Calculations with rev-vdW-DF2 in VASP are used to find, among 14 crystals that contain nitrogen, one whose mean nearest-neighbour distance is 1.8654 Å within 0.0300 Å. Candidates are taken one at a time.

The search is guided by the mean atomic mass, known for all candidates and given below.

| candidate | structure | mean atomic mass (u) |
|---|---|---|
| Sb4BrN | P3m1 | 96.83 |
| ScB7N8 | Imm2 | 14.54 |
| SiPbN2 | P-6m2 | 65.82 |
| InB7N8 | Imm2 | 18.91 |
| MoSiH4N2 | Amm2 | 19.51 |
| AlGa3SbN3 | P3m1 | 49.99 |
| Ga2B4P3N3 | P3m1 | 26.47 |
| AlBN2 | Pmmn | 16.45 |
| Zr3CN2 | I4/mmm | 52.28 |
| Sc2GaBN4 | Pmm2 | 28.31 |
| GaBAsN | P-6m2 | 42.37 |
| Nb3Mo3CN5 | P4mm | 54.05 |
| CoBN2 | P-6m2 | 24.44 |
| In2B4PN5 | P3m1 | 31.16 |

The choice is guided by earlier results for crystals that contain nitrogen: within that group, those with a higher mean atomic mass mostly show a larger mean nearest-neighbour distance.

1. The search starts with Sc2GaBN4, which gives 1.7580 Å.
2. Since the result falls short of the target, In2B4PN5 is chosen next for its higher mean atomic mass of 31.16 u. Its value is 1.8621 Å.

Being within the tolerance, this crystal satisfies the search, and no further candidates are examined.